**Control of band gap in Al3Ga2As2P3 (Cm) by biaxial strain in the (100) plane**

We determine, with LDA calculations in CP2K, the biaxial strain in the (100) plane that brings the band gap of Al3Ga2As2P3 (Cm) to 1.15 eV within 0.03 eV. Calculations are available only at -4.5, -3, -1.5 and 0 %.

A first calculation at 0 % gives 1.33 eV.

With the extreme setting already giving too high a value, only settings in one direction are left to test. Next is -3 %, with a result of 0.96 eV.

A linear estimate from the last two runs places the target near -1.5 %. The closest setting that can be run is -1.5 %, and it gives 1.17 eV.

With this result inside the tolerance, the search is complete after three runs.